I used SevenNet-0 in SevenNet 0.13.0 to find which of 16 crystals of space group P-3m1 reaches a Young's modulus of 66 GPa. The tolerance was 9 GPa, and each run covered one candidate. From earlier calculations we have the mean nearest-neighbour distance for each candidate:

<table>
<tr><th>candidate</th><th>mean nearest-neighbour distance (Å)</th></tr>
<tr><td>Ti2InN3</td><td>2.1753</td></tr>
<tr><td>MnFe2Ni9</td><td>2.4994</td></tr>
<tr><td>TaNb2C3</td><td>2.2361</td></tr>
<tr><td>Co2NiSn6</td><td>2.6769</td></tr>
<tr><td>Co2NiGe6</td><td>2.4318</td></tr>
<tr><td>Sr2GeTe3</td><td>3.2149</td></tr>
<tr><td>Ni3RuSi2</td><td>2.3760</td></tr>
<tr><td>LaTiAl2O6</td><td>1.9418</td></tr>
<tr><td>Mg3As2</td><td>2.6871</td></tr>
<tr><td>Nb8C7N</td><td>2.2316</td></tr>
<tr><td>ZrHfW2N4</td><td>2.2154</td></tr>
<tr><td>HfMoN2</td><td>2.2071</td></tr>
<tr><td>Sr3Hf2NbO9</td><td>2.2274</td></tr>
<tr><td>Hf2PC</td><td>2.4071</td></tr>
<tr><td>CrW2MoN4</td><td>2.1407</td></tr>
<tr><td>Ca2PbBr6</td><td>3.0947</td></tr>
</table>

For crystals of space group P-3m1, earlier results link the two properties in opposite directions. Those with a larger mean nearest-neighbour distance mostly have a lower Young's modulus. I picked candidates on that basis.

Sr3Hf2NbO9 came first. Its Young's modulus is 189 GPa. That is too high. So the next candidate has a larger mean nearest-neighbour distance: Co2NiSn6, at 2.6769 Å. It gives 60 GPa. That matches the target of 66 GPa. The search ends with this crystal, after two runs.